I sought the biaxial strain in the (0001) plane at which the mean nearest-neighbour distance of SiGe2Sn (R3m) reaches 2.4785 Å within 0.0020 Å, using PET-OMAD-S calculations in UPET. Calculations can be carried out only at the following settings: 0, +1, +2 and +3 %.

My first run used 0 % and gave a value of 2.4581 Å. The value obtained so far was too low. Since stretching a crystal usually moves its atoms apart, I chose +1 % as the next setting, which gave 2.4655 Å. From a linear estimate through the last two points, the target should lie at roughly +2.8 %. I chose +3 % as the nearest available setting, which gave 2.4838 Å. A linear estimate from the last two runs places the target near +2.4 %. I therefore ran at +2 %, the closest setting available, and obtained 2.4744 Å. No available setting reached the target. The neighbouring settings +2 % and +3 % gave results on either side of 2.4785 Å, but neither fell within the tolerance. The closer of the two was +2 %, with 2.4744 Å, and a linear interpolation between them places the target at about +2.4 %.